Suppose we need a density of 3.198 g/cm³, within 0.400 g/cm³, and have 10 crystals that contain lithium to choose from. Using WC in SIESTA, we calculate the density of one candidate after another. We already have the mean atomic mass for all of them, as listed below.

| candidate | mean atomic mass (u) |
|---|---|
| Li2La (cubic Laves) | 50.9 |
| LiSbSe2 (R-3m) | 71.7 |
| LiO (Pnma) | 11.5 |
| Na2Li (P-3m1) | 17.6 |
| LiAu (CsCl type) | 102.0 |
| LiZn4Bi2P (P4/mmm) | 89.7 |
| LiTa2Au (Pmmm) | 141.5 |
| Li3N (P6_3/mmc) | 8.7 |
| LiGa3Tl3Bi (P4mm) | 129.8 |
| LiGePO4 (I-4) | 24.9 |

In earlier results for crystals that contain lithium, the density mostly rises with the mean atomic mass, so a higher mean atomic mass points to a higher density. This guides our choice.

1. First comes LiZn4Bi2P: 5.678 g/cm³.
2. This lies above the target. A crystal with a lower mean atomic mass comes next, namely LiSbSe2 (71.7 u), and the result is 5.218 g/cm³.
3. That is too high, so the next crystal should have a lower mean atomic mass: Li2La, with 50.9 u. It gives 3.350 g/cm³.

That is close enough to the target of 3.198 g/cm³, so this crystal is the answer.